The question was which of 9 crystals that contain tin came to a band gap of 0.56 eV, within 0.06 eV. Candidates were calculated one after the other with PBE in CP2K. Structures used here came from an earlier relaxation with PBEsol. Listed below is the mean atomic mass of each candidate, known in advance.

```
candidate           mean atomic mass (u)
OsSnS (Pmn2_1)                    113.67
ZnSnO3 (R-3)                       46.42
NbInSn2O6 (P4/mmm)                 54.11
CaHfSnPbO6 (F-43m)                 64.05
Ge3Sn (Cm)                         84.15
SnPbBi2O6 (Pmm2)                   83.99
In2CdSnSb4 (Cm)                   118.47
SiGeSn2O8 (Cmm2)                   38.84
BaCaSn2O6 (Pm)                     51.08
```

For crystals that contain tin, earlier results showed mean atomic mass and band gap moving in opposite directions: where the mean atomic mass was higher, the band gap was mostly smaller. The candidates were chosen accordingly.

1. Started with In2CdSnSb4, which gave 0.00 eV.
2. Result too low. Moved to a lower mean atomic mass with OsSnS (113.67 u): 0.54 eV.

Its result lay within the tolerance, so this was the crystal looked for. The search ended after two runs.